Matching a minimum direct gap specification within crystals that contain silicon

Question: which of 14 crystals that contain silicon has a minimum direct gap of 4.885 eV, within 0.200 eV? The minimum direct gap is calculated for one candidate at a time with r2SCAN in VASP.

Below are the candidates with their mean nearest-neighbour distance, obtained in earlier calculations.

| candidate | mean nearest-neighbour distance (Å) |
|---|---|
| HfSiO4 (Fmmm) | 1.72 |
| Si11C (C2) | 2.17 |
| YScSi2O7 (C2) | 1.73 |
| SiO2 (Fddd) | 1.61 |
| SiC (R-3m) | 1.76 |
| SiGe2SnO8 (Pmmm) | 1.86 |
| AlSiCN (P3m1) | 1.85 |
| Si13Ge (Cm) | 2.36 |
| SiGe2C3 (P3m1) | 1.82 |
| Si3Ge (P-4m2) | 2.37 |
| Zr2Si2SO7 (Cm) | 1.75 |
| Si3GeO8 (C2) | 1.63 |
| SiGe3 (R-3m) | 2.41 |
| HfSiS4 (I4_1/amd) | 2.20 |

Earlier results for crystals that contain silicon show that those with a larger mean nearest-neighbour distance mostly have a smaller minimum direct gap. This guides the choice of candidates.

Starting with Zr2Si2SO7 gives a minimum direct gap of 3.588 eV. That is too low, so a crystal with a smaller mean nearest-neighbour distance is next: SiO2, with a mean nearest-neighbour distance of 1.61 Å. It gives 6.397 eV. Linear estimate from the last two results: a mean nearest-neighbour distance of about 1.69 Å. The closest candidate left is HfSiO4, at 1.72 Å, which yields 4.834 eV. Since this crystal fits, the search stops after three runs.